### The formation energy of crystals that contain nitrogen: looking for a target value

The target is a formation energy of −1.1933 eV/atom, within 0.0500 eV/atom, among 11 crystals that contain nitrogen. Calculations with PBEsol in VASP were done for one candidate at a time.

The volume per atom of each candidate is already known from earlier calculations and is listed in the table below.

```json
[
  {"candidate": "Al5InAs4N2", "structure": "Pmm2", "volume per atom (Å³)": 18.6},
  {"candidate": "InNO3", "structure": "R3m", "volume per atom (Å³)": 16.2},
  {"candidate": "GaInN2", "structure": "P-4m2", "volume per atom (Å³)": 13.3},
  {"candidate": "HfTiMoN3", "structure": "I4mm", "volume per atom (Å³)": 10.3},
  {"candidate": "Y3Al2InN6", "structure": "P31m", "volume per atom (Å³)": 14.8},
  {"candidate": "TaRuN", "structure": "P4/nmm", "volume per atom (Å³)": 11.8},
  {"candidate": "TaVN2", "structure": "Amm2", "volume per atom (Å³)": 9.6},
  {"candidate": "Y2InN3", "structure": "Immm", "volume per atom (Å³)": 13.8},
  {"candidate": "HfTiNbN3", "structure": "I4mm", "volume per atom (Å³)": 10.5},
  {"candidate": "LaSc6InN8", "structure": "C2/m", "volume per atom (Å³)": 12.3},
  {"candidate": "ZrHfN2", "structure": "Fdd2", "volume per atom (Å³)": 11.6}
]
```

Previous results indicate that, for crystals that contain nitrogen, those with a larger volume per atom tend to have a higher formation energy as well. I used this to select the candidates.

1. The calculation for ZrHfN2, the first candidate, gives −1.9373 eV/atom.
2. Since the result is too low, I moved to Y3Al2InN6, whose volume per atom is larger at 14.8 Å³, and this gives −1.1880 eV/atom.

Since this is within the tolerance, the search ended here with the crystal that was being looked for, having needed two runs.